Selection from point defects in crystals that contain sulfur by change in volume per atom

Which of 13 point defects in crystals that contain sulfur has a change in volume per atom of 0.98 %, within 0.20 %? To answer this, the change in volume per atom was calculated for one candidate at a time with PBE+D3(BJ) in GPAW. From earlier calculations, the distance to the site's neighbours is already known for every candidate. These values are collected below.

```
candidate    crystal structure                      defect  mean distance to neighbours (Å)
GaIn3Se2S2                P3m1                    8.33% Ge                           2.4775
Ge5Se3S7                  P3m1  Te-doped, cell of 60 atoms                           2.7772
W4SeS7                    P3m1                    14.3% Cl                           2.5757
Al4TeSeS2                 P3m1  Zn-doped, cell of 32 atoms                           2.4235
Ga8Te3Se4S                P3m1  Al-doped, cell of 48 atoms                           2.3969
ZrHfSeS3                  P3m1   I-doped, cell of 24 atoms                           2.9439
Ta2Mo2TeS7                  Cm                    14.3% As                           2.6677
Mo4Te3Se2S3               P3m1                    16.7% Sb                           2.7071
W2Se3S                  Pmn2_1                    16.7% Sb                           2.8221
Mo2Se3S                  P-6m2  Sb-doped, cell of 36 atoms                           2.6574
TaW3S8                   P-6m2                    12.5% Sb                           2.9035
BiSBr                     Pnma  Hf-doped, cell of 24 atoms                           2.6808
W4Te3S5                   P3m1  Mo-doped, cell of 36 atoms                           2.4363
```

For point defects in crystals that contain sulfur, earlier results indicate that the change in volume per atom is mostly larger where the distance to the site's neighbours is larger. This relation was used to choose candidates.

To begin, GaIn3Se2S2 with 8.33% Ge is taken, giving a change in volume per atom of -0.25 %. Since the value falls short, a candidate with a larger distance to the site's neighbours comes next. That is W4SeS7 with 14.3% Cl (2.5757 Å), which gives 0.93 %. The search thus ends with this crystal, which meets the target within the tolerance.